We seek, among 8 crystals that contain palladium, one whose maximum atomic spin moment is 3.934 μB within 0.080 μB, calculating the maximum atomic spin moment of one candidate at a time with PBEsol in the unnamed plane-wave code.

The table lists the density of states near the Fermi level of each candidate as obtained in earlier calculations.

| candidate | structure | DOS within 0.2 eV of the Fermi level (states/eV per atom) |
|---|---|---|
| Co8PdRu | P2/m | 1.244 |
| MnFeNi5Pd | Immm | 0.760 |
| MnFe4Pd5 | P2/m | 0.694 |
| Fe2PdPt5 | I4/mmm | 1.141 |
| LiMnPd2 | Heusler | 0.295 |
| MnPd | CsCl type | 0.557 |
| FePd | P4/mmm | 0.626 |
| Ni6PdPt | P4/mmm | 1.577 |

Among crystals that contain palladium, a higher density of states near the Fermi level has mostly gone with a smaller maximum atomic spin moment in earlier results. The choice of candidate follows this trend.

Starting with MnFe4Pd5, the maximum atomic spin moment comes out as 3.593 μB. Too low, so a crystal with a lower density of states near the Fermi level is next: MnPd, with density of states near the Fermi level 0.557 states/eV per atom. It gives 3.881 μB. The target is 3.934 μB, and this crystal meets it. Total: two runs.